Searching among crystals that contain aluminium for a given longitudinal speed of sound

Among 13 crystals that contain aluminium, we look for one whose longitudinal speed of sound comes to 2.962 km/s, allowing 0.200 km/s. The longitudinal speed of sound is obtained with MACE-MPA-0 in MACE, candidate by candidate.

Already available for all candidates is the mean atomic mass, listed in the following table.

| candidate | mean atomic mass (u) |
|---|---|
| La2YAl3O9 (P4/mmm) | 39.4 |
| AlInB2N4 (P-4m2) | 27.4 |
| ScZn2Al3O8 (R-3m) | 27.5 |
| AlGa2SbAs2 (P3m1) | 73.0 |
| AlGa6InO12 (P1) | 37.6 |
| Ba2AlOsO6 (Fm-3m) | 58.8 |
| TiAlWC (P6_3mc) | 67.7 |
| MnAl2Re3 (Amm2) | 111.3 |
| Ti2AlAs (Imm2) | 49.4 |
| ScAlGaN3 (P3m1) | 30.6 |
| Ti2AlGa (Cmmm) | 48.1 |
| Al2Ga2Sb3P (Amm2) | 73.7 |
| Al2Ga3InSb6 (Cm) | 92.4 |

Previous results for crystals that contain aluminium indicate that a higher mean atomic mass mostly comes with a lower longitudinal speed of sound. Candidates are chosen with this in mind. Calculated first, Ti2AlAs has a longitudinal speed of sound of 6.371 km/s. The result lies above the target. The next candidate therefore has a higher mean atomic mass, namely Al2Ga3InSb6 at 92.4 u, and gives 2.926 km/s. Here the target of 2.962 km/s is met, and the crystal in question has been found after two runs.